Searching among crystals of three elements for a target minimum direct gap

To find which of 10 crystals of three elements reaches a minimum direct gap of 5.066 eV within 0.200 eV, the candidates are calculated one by one with HSE06 in VASP 6.6.1. Prior to the calculations reported here, each structure was relaxed with r2SCAN. Listed below is the mean atomic mass of each candidate, which is already known.

| candidate | structure | mean atomic mass (u) |
|---|---|---|
| Pb10SeS9 | C2/m | 121.98 |
| Si3SnO8 | P3 | 27.58 |
| TlAgS | Pnma | 114.77 |
| Ag2IBr | P4/mmm | 105.64 |
| CuBiO2 | Immm | 76.13 |
| BaMg2As2 | P-3m1 | 67.16 |
| Hf3Si3N8 | P31c | 52.27 |
| Mg2TeSe | P-4m2 | 63.80 |
| Si5Ge6Sn3 | R3m | 66.60 |
| VInO4 | Cmcm | 38.29 |

Within crystals of three elements, earlier results show that the minimum direct gap is mostly smaller where the mean atomic mass is higher. This tendency guides the selection.

1. With Hf3Si3N8 as the first candidate, the result is 3.754 eV.
2. Since the value is too low, a crystal with a lower mean atomic mass is chosen next. This is Si3SnO8, with 27.58 u, and it gives 5.437 eV.
3. Drawing a straight line through the last two results places the target near a mean atomic mass of 33.02 u. The closest remaining candidate is VInO4, with 38.29 u, which yields 4.663 eV.

After three runs, the search ends without a match. Going by the results so far and the rule that guided the search, the wanted crystal should have a mean atomic mass between 27.58 u and 38.29 u, yet none of the untried candidates falls in that range. The closest result was that of Si3SnO8, with 5.437 eV.